For Hf2Se3S (P3m1), the biaxial strain in the (0001) plane is sought at which the density amounts to 7.248 g/cm³, with a tolerance of 0.020 g/cm³. Calculations with PBE+D3(BJ) in VASP serve to find it. The settings open to calculation are restricted to -2, -1, 0, +1 and +2 %.

The search is begun at +2 %, where 7.133 g/cm³ is obtained. The value obtained so far is too low. Since stretching a crystal usually lowers its density, the next run is made at +1 %, which gives 7.244 g/cm³. The deviation from the target of 7.248 g/cm³ is within the tolerance, so the search stops here, after two runs in all.